## Screening crystals of space group Pmm2 by longitudinal speed of sound

We have 12 crystals of space group Pmm2. We want one whose longitudinal speed of sound is 4.12 km/s, give or take 0.10 km/s. Candidates are calculated one by one with SevenNet-l3i5 in SevenNet 0.13.0. Below is the mean nearest-neighbour distance for each candidate. These values come from earlier calculations.

| candidate | mean nearest-neighbour distance (Å) |
|---|---|
| In3Sb2P | 2.72 |
| CrMoC2 | 2.09 |
| Al4NiRh2Ir | 2.56 |
| Ni3CuAg2Sn2 | 2.65 |
| Ga4SbAsP2 | 2.45 |
| In4SbAsP2 | 2.65 |
| Mg3Mn2Cd3O8 | 2.18 |
| TaMoC2 | 2.23 |
| Al4SbAsP2 | 2.45 |
| Cu3Pd3Sn2 | 2.70 |
| Zr2HfVN4 | 2.19 |
| NaYZr2O6 | 2.09 |

We use a rule from earlier results for crystals of space group Pmm2. A larger mean nearest-neighbour distance usually comes with a lower longitudinal speed of sound. This guides the choice.

We begin with Al4SbAsP2. It gives 5.79 km/s. A larger mean nearest-neighbour distance should bring the value down. So we try In3Sb2P, at 2.72 Å. The result is 3.57 km/s. The value falls short. We choose Ni3CuAg2Sn2 next, since its mean nearest-neighbour distance, 2.65 Å, is smaller. It gives 4.10 km/s. The search ends here. This crystal is the one.